Selecting a crystal from crystals of space group P2/m by its band gap

This part of the report searches 10 crystals of space group P2/m for one with a band gap of 0.90 eV, within 0.04 eV, and the band gap of each candidate is calculated in turn with PBE in GPAW 26.7.0. All calculations were done on structures that had previously been relaxed with PBEsol. For each candidate, the mean atomic mass is already known, as shown in the table below.

```
candidate   mean atomic mass (u)
TiSi3O8                     21.7
ZrTi2CrN4                   36.9
HfTiMo2O8                   45.5
ZrSi3O8                     25.3
HfSi3O8                     32.6
TaSbO5                      54.7
AgAu7O4                    129.2
CaZrCd4Sb4                 106.8
GaCd2AgO4                   58.3
HfTiTa2N4                   80.5
```

The choice of candidates was guided by earlier results for crystals of space group P2/m, which show that those with a higher mean atomic mass mostly have a smaller band gap.

The first candidate is HfSi3O8, whose band gap comes out as 1.64 eV.

Because the last result is too high, HfTiTa2N4 was taken next, as its mean atomic mass of 80.5 u is higher, and the calculation gives 0.00 eV.

The last two results give a straight line that reaches the target at a mean atomic mass of roughly 54.2 u, and TaSbO5, whose mean atomic mass of 54.7 u is nearest among those left, gives 0.89 eV.

That is within the tolerance, which identifies this crystal as the one being searched for.